# Screening films with (100) faces by ionisation energy

Among 13 films with (100) faces, we want one with an ionisation energy of 2.9 eV, give or take 0.1 eV. The calculations use PBE in GPAW and treat one candidate per run. Earlier calculations have already provided the band gap of these candidates. They are listed here.

\begin{tabular}{lrrr}
\hline
candidate & crystal structure & film & band gap (eV) \\
\hline
Sn3TeSe2(100) & Immm & 8.7 Å & 0.408 \\
Li3PSe2S2(100) & P-42\_1m & 15.4 Å & 1.858 \\
MgGeN2(100) & Pna2\_1 & 13.9 Å & 1.327 \\
GaAlN2(100) & Pmn2\_1 & 4.8 Å & 1.547 \\
Ga6AsP5(100) & C2 & 11.8 Å & 1.150 \\
ZnCd2Te3(100) & I-4m2 & 9.1 Å & 1.436 \\
ZnHg2Te2Se(100) & I-4m2 & 4.5 Å & 1.180 \\
Ga2AsP(100) & Pmn2\_1 & 7.9 Å & 1.212 \\
SrBiBrO2(100) & Cmcm & 11.7 Å & 1.550 \\
Sr2TiSnO6(100) & I4/m & 5.6 Å & 2.940 \\
Sc3AlIn2N6(100) & C2/m & 6.8 Å & 1.373 \\
Li2AgSb(100) & Cmcm & 4.0 Å & 0.189 \\
Al3SbAs2(100) & I-4m2 & 8.3 Å & 0.819 \\
\hline
\end{tabular}

To choose the next candidate, the workflow relies on earlier results for films with (100) faces: in these, a larger band gap mostly comes with a higher ionisation energy.

First up is MgGeN2(100), with a result of 4.8 eV. Too high, so we choose a smaller band gap. The next candidate is Li2AgSb(100) (0.189 eV), which gives 3.0 eV. Since this matches 2.9 eV within the tolerance, the search ends with this crystal.